Search among films that contain aluminium for a specified work function

The aim is to identify, among 13 films that contain aluminium, one whose work function equals 4.38 eV within 0.03 eV. Each candidate is calculated separately in VASP 6.6.1 using PBE. The mean nearest-neighbour distance of each candidate is known from earlier calculations and is listed below.

\begin{tabular}{lrrr}
\hline
candidate & crystal structure & film & mean nearest-neighbour distance (Å) \\
\hline
Al3B2As3P2(11-20) & R3m & 5.6 Å & 2.153 \\
Al2Cu(110) & antifluorite & 8.2 Å & 2.517 \\
AlCuAg(11-20) & R3m & 5.7 Å & 2.519 \\
Al2Cd(100) & I4/mmm & 10.6 Å & 2.840 \\
Ba4Al2SbAs(010) & – & 10 Å, As at the surface & 3.092 \\
TiAl6W(010) & C2/m & 9.5 Å & 2.667 \\
Al3Ge2(0001) & – & 12 Å, Ge at the surface & 2.840 \\
AlRuW(11-20) & P3m1 & 5.7 Å & 2.544 \\
Al3Pt4Si(001) & – & 10 Å, Si at the surface & 2.535 \\
AlNi2Ru2(001) & – & 7 Å, Ni at the surface & 2.527 \\
AlNiCu(110) & Imm2 & 10.5 Å & 2.469 \\
Al5Mo(10-10) & P6\_322 & 12.8 Å & 2.698 \\
Al3CoNiPt(110) & P4mm & 8.1 Å & 2.480 \\
\hline
\end{tabular}

Among films that contain aluminium, earlier results indicate that a larger mean nearest-neighbour distance mostly goes with a smaller work function. The choice of candidates follows this trend.

The initial calculation, for AlCuAg(11-20), returns 4.10 eV.

Too low. The search turns to AlNiCu(110), whose mean nearest-neighbour distance of 2.469 Å is smaller, and finds 4.77 eV.

Too high, so Al2Cu(110) is tried next, with a larger mean nearest-neighbour distance of 2.517 Å. Its result is 4.62 eV.

The search ends here without a match. Judging by the results obtained so far and by the rule that guided the search, the crystal sought should have a mean nearest-neighbour distance between 2.517 Å and 2.519 Å, yet none of the candidates not yet computed falls within that interval. The closest value found was that of Al2Cu(110), at 4.62 eV.